Among 10 crystals of three elements, one with a mean nearest-neighbour distance of 2.0713 Å (tolerance 0.0300 Å) is sought. Each candidate is calculated in turn at the r2SCAN+rVV10 level in VASP 6.6.1. The mean atomic mass of each candidate is already known and is listed below.

```
candidate,structure,mean atomic mass (u)
Ga2SeS,R3m,62.62
CdGeO2,P4mm,54.26
BeSnSb2,I-42d,92.81
Ge3SnO6,R3,43.26
ZrHfO4,I-4m2,55.62
MoTeSe,Cm,100.84
GePbC2,P3m1,75.96
Ga4Sb3P,P-43m,84.39
CdHgBr4,P-4m2,105.44
ScAuTe2,P-3m1,124.28
```

Earlier results show that mean nearest-neighbour distances of crystals of three elements mostly rise with their mean atomic masses. The choice of candidates follows this.

Starting with Ga4Sb3P, the result is 2.4996 Å. Too high. Moving to a lower mean atomic mass, the next run is CdGeO2 (mean atomic mass 54.26 u), with a result of 2.0674 Å. The result matches the target, which identifies this crystal as the one sought and ends the search.